We want the band gap of CdTe (zinc blende) to come to 1.49 eV, within 0.03 eV, and ask which thickness of a film with (110) faces achieves this. The answer comes from vdW-DF calculations in SIESTA. We did not relax the structures with the same method: that step had already been done with PBEsol. We can carry out runs at 4.6, 6.9, 9.1 and 11.4 Å and at no other settings.

We begin at 4.6 Å and obtain 2.21 eV. Starting at an end of the range gave a value that was too high. That leaves a single direction to search in, and the next choice is 9.1 Å. It yields 1.66 eV. Right direction, not far enough. At 11.4 Å, one step further, the result is 1.51 eV. This meets the tolerance, and no further runs are needed.